Among 12 crystals of space group Pmmm, the aim was to find one whose density of states near the Fermi level is 0.61 states/eV per atom, give or take 0.03 states/eV per atom. Each candidate was calculated in turn with PBEsol, using VASP 6.6.1.

From earlier calculations, the volume per atom of each candidate is as follows:

```
candidate	volume per atom (Å³)
Al3Ag	16.3
Zn2Cd2TeS3	20.0
HfTaV2Si4	14.5
GaIn3P4	19.9
TaCoNiRu	12.7
ZrTiSi2	15.8
AlIn3Sb4	26.0
Ni2PdPt	12.7
Mn2AlAu	14.1
MnFePt2	13.6
Al4CoNi2Ag	12.6
ZrHf2TiSi4	16.4
```

I chose candidates with one trend in mind: in earlier results for crystals of space group Pmmm, those with a larger volume per atom tend to have a lower density of states near the Fermi level.

ZrHf2TiSi4 was calculated first and gave a density of states near the Fermi level of 0.48 states/eV per atom. Being below the target, this pointed towards a smaller volume per atom, so I took HfTaV2Si4 next, with a volume per atom of 14.5 Å³, and got 0.59 states/eV per atom. With 0.59 states/eV per atom, HfTaV2Si4 is within range of 0.61 states/eV per atom, which ended the search after two runs.